## Tuning the isotopically pure lattice thermal conductivity at 300 K of Al4C3 (R-3m) through the biaxial strain in the (0001) plane

Calculations with PET-OMat-S in UPET are used to find the biaxial strain in the (0001) plane at which Al4C3 (R-3m) has an isotopically pure lattice thermal conductivity at 300 K of 27.86 W/(m K), to within 0.40 W/(m K). The choice is limited to -2.4, -1.6, -0.8 and 0 %, because runs were possible only at these settings.

We start at 0 %, which gives 22.48 W/(m K). With the first run at the limit of the range and its value too low, only the settings on the far side were left to try. -0.8 % came next and gave 25.23 W/(m K). A straight line through the last two runs reaches the target at about -1.57 %. The nearest available setting is -1.6 %, which gives 27.81 W/(m K). The run at -1.6 % gives 27.81 W/(m K), which meets the target of 27.86 W/(m K). In total, three runs were needed.